# Progress on finding the biaxial strain in the (001) plane that gives CsSnBrCl2 (P4/mmm) the wanted mean nearest-neighbour distance

For CsSnBrCl2 (P4/mmm) we set out to find the biaxial strain in the (001) plane at which its mean nearest-neighbour distance reaches 3.0643 Å, within 0.0030 Å, by calculation with r2SCAN in GPAW 26.7.0. The set of settings we were able to run comprises 0, +1, +2 and +3 % and nothing else.

A first run at 0 % yielded 3.0416 Å. Since stretching a crystal usually moves its atoms apart, and the value found so far was too low, the search shifted to +2 %, where the result was 3.0872 Å. A linear estimate from the latest two points places the target at roughly +1.0 %, and the run at the nearest setting, +1 %, returned 3.0644 Å. The run at +1 % gave 3.0644 Å, which satisfies the target of 3.0643 Å. In total the search took three runs.